## Searching crystals of space group I-4 for a target minimum direct gap

The search covers 9 crystals of space group I-4. The goal is a minimum direct gap of 0.444 eV within 0.070 eV, calculated for each candidate in turn with revPBE in GPAW. Before these calculations, another method, PBEsol, relaxed the structures. Here is the known mean atomic mass of each candidate.

```
candidate   mean atomic mass (u)
AlCdSbS4                   55.63
Li3AgH8N4                  12.05
ScCdSbS4                   58.20
AlInCu2Se4                 73.10
AlInCu2S4                  49.64
Si5CN8                     18.89
InCdSbS4                   68.18
AlPO4                      20.33
Si5PbN8                    32.83
```

The choice follows a trend from earlier results for crystals of space group I-4. Where the mean atomic mass is higher, the minimum direct gap is mostly smaller. The first candidate is InCdSbS4, and its minimum direct gap comes out as 1.532 eV. The result lies above the target. You move to a higher mean atomic mass and pick AlInCu2Se4 (73.10 u), which yields 0.423 eV. The value is close enough to 0.444 eV, so this crystal is the answer.